**Finding a target maximum zone-centre phonon frequency without LO shift for ZnAgPt2 (Pmmm) by varying the biaxial strain in the (100) plane**

Our question is simple to state: what biaxial strain in the (100) plane brings the maximum zone-centre phonon frequency without LO shift of ZnAgPt2 (Pmmm) to 196.73 cm⁻¹, to within 1.00 cm⁻¹? Calculations with PBEsol in the unnamed code will tell us. Runs are available at -2, -1, 0, +1 and +2 % and at no other settings.

A first calculation at +2 % yields 189.38 cm⁻¹.

The value from the first run, made at the end of the range, is too low. The remaining settings all lie on one side, so +1 % comes next. It yields 196.08 cm⁻¹. We are now close enough to the target of 196.73 cm⁻¹, and the search is complete after two runs.